Task: find the biaxial strain in its plane that gives Hf3SnSe2S6 (single layer) a film height of 3.267 Å, within 0.005 Å. The answer comes from PBE calculations done in CP2K. Runs can only be done at 0, +0.75, +1.5 and +3 %.

The first setting is 0 %, and it gives 3.312 Å.

The first run used a setting at one end of the range, and its result was too high. Only settings on one side of it remain. The next run uses +1.5 % and gives 3.267 Å.

This is within the tolerance, and the search ends after two runs.